# Log: lattice parameter a of In2Ag (I4/mmm) as a function of pressure

Target for In2Ag (I4/mmm): a lattice parameter a of 3.249 Å, within 0.002 Å. I change the pressure and calculate each setting with PBE in GPAW. I can only run the calculations at 0, 0.5, 1, 1.5 and 2 GPa.

The first run, at 0.5 GPa, gives 3.274 Å. So far the result is too high. I know that pressure usually shortens the lattice parameters, so the next setting to try was 1 GPa. It gave 3.263 Å. A straight line through the last two runs reaches the target at about 1.64 GPa. The nearest setting available is 1.5 GPa, which gives 3.253 Å. Closer, but not there yet. Going further in the same direction, 2 GPa gives 3.243 Å. End of search, no setting found. The results for the neighbouring settings 1.5 GPa and 2 GPa bracket 3.249 Å, yet both miss the tolerance. Best is 1.5 GPa, giving 3.253 Å. By linear interpolation the target would sit near 1.70 GPa.